For SiGe (Ama2), the strain along [100] under uniaxial stress giving a transverse strain of -0.155 %, within 0.030 %, is located through r2SCAN calculations in VASP 6.6.1. Only the following settings are available for runs: -1.6, -0.8, +0.8 and +1.6 %.

The search begins at -1.6 %, with a result of 0.303 %. The value is too high. Since a crystal that is stretched in one direction usually shrinks across it, the next run uses -0.8 %, which gives 0.144 %.

The last two runs, joined by a straight line, meet the target at roughly +0.70 %. The next run is at +0.8 %: -0.148 %. The target is met within the tolerance, which ends the search.